# Choosing the share of Si replaced by Ge that gives W2MoSi6 (C222) a wanted formation energy

The task is to find the share of Si replaced by Ge that gives W2MoSi6 (C222) a formation energy of -0.203 eV/atom. The result may differ from the target by 0.020 eV/atom. Each run uses LDA in VASP. The available settings are limited to 0, 16.7, 50, 83.3 and 100 %.

The first run is at 16.7 %. It gives -0.354 eV/atom. The first value lies below the target. One run cannot tell which way to move. A second run at 83.3 % gives -0.087 eV/atom. By a linear estimate, the target lies at about 54 %. We take the nearest available setting, 50 %. The result is -0.206 eV/atom. The result lies within the tolerance. The search took three runs in total.